We want to find the strain along [010] under uniaxial stress at which the uniaxial stress of Pb2SeS (Pmm2) reaches 1.874 GPa, within 0.400 GPa. To answer this, we run calculations with PBEsol in Quantum ESPRESSO 7.5. The calculations are possible at -3, -1.5, +1.5 and +3 % and at no other setting.

The search starts at -3 %, where the result is -5.081 GPa. The current value is too low, and more stretching needs more tensile stress. The next setting is therefore -1.5 %. It returns -2.307 GPa. A straight line through the last two runs reaches the target at about +0.8 %. The nearest available setting is +1.5 %, which gives 1.907 GPa. The result falls within the tolerance, so no further run is needed.